## Search over biaxial strain in the (001) plane for a target minimum direct gap of Mg6Te5Se (Cmmm)

For Mg6Te5Se (Cmmm), the question is which biaxial strain in the (001) plane gives a minimum direct gap of 1.14 eV within 0.01 eV. Each run is an r2SCAN calculation in VASP. The entries for this crystal cover 0, +0.8, +1.6 and +2.4 % and no other settings.

First run: +2.4 %, giving 0.94 eV. Because the first run, at the end of the range, gave too low a value, all remaining candidates lie on one side. The next is +1.6 %, with a result of 1.00 eV.

The last two results, joined by a straight line, point to about -0.27 %. At 0 %, the nearest setting, the result is 1.14 eV. This is within the tolerance of the target, and the search ends after three runs.